### Shear strain between [0001] and [11-20] required for a specified mean nearest-neighbour distance in MoC (WC type)

The task is to determine the shear strain between [0001] and [11-20] that brings the mean nearest-neighbour distance of MoC (WC type) to 2.1454 Å within 0.0020 Å. All runs use r2SCAN in the unnamed code. Only the settings 0, +1.8, +3.6 and +5.4 % can be run.

Run 1 at 0 %: 2.1929 Å. Result of the first run, made at an extreme setting: too high. This leaves settings on one side only. +1.8 % is run next and gives 2.1763 Å. The last two runs, joined by a straight line, give an estimate of about +5.2 %. The next run is at +5.4 %, the nearest setting available, and gives 2.1446 Å. The target of 2.1454 Å is met within tolerance, and the search stops here.